Which of 9 crystals of three elements has a band gap of 2.680 eV, within 0.200 eV? Candidates were calculated one at a time using HSE06@PBE in GPAW 26.7.0. Before these calculations, all structures were relaxed with PBEsol. The mean atomic mass of each candidate was already known and is listed below.

```
candidate  structure  mean atomic mass (u)
In2AsP          Ama2                 83.88
HgAl2Se4         I-4                 81.49
W3MoO12           P4                 52.47
CaTeO4        I4_1/a                 38.61
Al3GaO6           Pm                 24.67
Rb2PbO3         Cmcm                 71.02
Ga4N3F3           C2                 37.79
MgHgSe2          R3m                 95.71
Ca6SnO8        Fm-3m                 32.48
```

For crystals of three elements, earlier results indicated that the band gap was mostly smaller where the mean atomic mass was higher. The search made use of this. Run one was done for HgAl2Se4 and gave 2.411 eV. The value was below the target. Rb2PbO3 followed, with a lower mean atomic mass of 71.02 u, and yielded 2.789 eV. The result met the target of 2.680 eV within the tolerance, so this was the crystal being sought.